Calculations with r2SCAN in VASP show at which biaxial strain in the (11-20) plane the volume per atom of Ga2In3As5 (R3m) comes to 26.8 Å³, within 0.1 Å³. We can compute results at -0.8, 0, +0.8 and +1.6 %, and at no other setting.

First, a run at 0 %. It gives 26.2 Å³.

The value so far is too low. It is known that stretching a crystal usually gives it more volume. The next run therefore used +0.8 % and gave 26.5 Å³.

By a linear estimate from the last two runs, the target lies near +1.60 %. The closest setting is +1.6 %. Its result is 26.8 Å³.

This matches the target within the tolerance, so the search ends after three runs.

The table shows the full set of runs in their original order.

```
strain (%)  volume per atom (Å³)
0                           26.2
0.8                         26.5
1.6                         26.8
```